Runs with PBEsol in Quantum ESPRESSO 7.5 were used to locate the biaxial strain in the (110) plane at which the volume per atom of TiN (rock salt) equals 9.04 Å³ to within 0.03 Å³. The set of possible settings is fixed: -2, -1, 0, +1 and +2 %.

Starting at 0 %, the result is 9.29 Å³.
So far the value is too high. The next setting follows from the fact that stretching a crystal usually gives it more volume, which points to -2 %. Its result is 9.04 Å³.
That is within the tolerance, so the search stops here.